This memo sets out a search for the biaxial strain in the (001) plane giving SnF4 (I4/mmm) a volume per atom of 12.949 Å³ within 0.040 Å³, using r2SCAN+D3(BJ) calculations in VASP. For this study, calculations are possible at -1.6, -0.8, 0, +0.8 and +1.6 % and at no other setting.

The first run, at 0 %, gives 12.772 Å³.

The result stands too low, and stretching a crystal usually gives it more volume. On that basis +0.8 % is chosen next and gives 12.968 Å³.

This meets the target of 12.949 Å³ within tolerance. The search is complete after two runs.